### The effective electron mass of Si3Sn9O16 (C222) and the biaxial strain in the (001) plane needed to reach a given value

We now ask at which biaxial strain in the (001) plane the effective electron mass of Si3Sn9O16 (C222) reaches 0.520 mₑ, to within 0.004 mₑ, and we answer this with calculations using r2SCAN+rVV10 in the unnamed code. The starting point for these calculations was a set of structures already relaxed with r2SCAN. We should keep in mind that runs are possible only at -1.5, 0, +1.5 and +3 %.

The search opens with a run at 0 %, which gives 0.492 mₑ. That lies below the target. With only one run we do not yet know which way to move, so we add a run at +3 %, which yields 0.561 mₑ. A linear estimate from the last two runs places the target near +1.2 %. The nearest setting we can use is +1.5 %, and there the calculation gives 0.522 mₑ. Since this is within the tolerance of the target, the search ends at this point.